## The strain along [100] under uniaxial stress required for a chosen volume per atom in CsPbBr3 (Pnma)

We wish to determine the strain along [100] under uniaxial stress for which CsPbBr3 (Pnma) has a volume per atom of 37.981 Å³, allowing a tolerance of 0.020 Å³. Each trial is a calculation with MACE-MPA-0+D3(BJ), carried out in MACE 0.3.16. The admissible settings for a run are -1, 0, +1 and +2 %. No other values can be treated.

We begin at +2 %, which yields 38.124 Å³. As the value found so far is too high and stretching a crystal usually gives it more volume, the search continues with 0 %. The result at this setting is 37.848 Å³. From a linear estimate based on the last two runs, the target should be reached at about +1.0 %. The run at +1 %, the nearest possible setting, gives 37.986 Å³. The result is within the tolerance, so the target of 37.981 Å³ is met and no further runs are needed.

For reference, the table below lists every run described above, in the order in which it was made.

| strain (%) | volume per atom (Å³) |
|---|---|
| 2 | 38.124 |
| 0 | 37.848 |
| 1 | 37.986 |